Biaxial strain in the (110) plane required for a given volume per atom in Si (diamond)

Target: volume per atom of Si (diamond) equal to 20.84 Å³, within 0.07 Å³. The biaxial strain in the (110) plane needed is found from SCC-DFTB calculations in DFTB+. Only the settings 0, +1.2, +2.4 and +3.6 % are available for calculation.

The search begins at 0 %, which gives 20.34 Å³.
Because stretching a crystal usually gives it more volume, and the value obtained so far is too low, the search was moved to +2.4 %. This run gave 21.07 Å³.
By a straight line through the two latest results, the target lies at about +1.6 %. The run at +1.2 %, nearest to it, gives 20.70 Å³.
No setting meets the tolerance. The target of 20.84 Å³ lies between the results for +1.2 % and +2.4 %, which are neighbouring settings, but neither result is close enough. The closest is +1.2 %, with 20.70 Å³. A straight line between the two results reaches the target at about +1.7 %.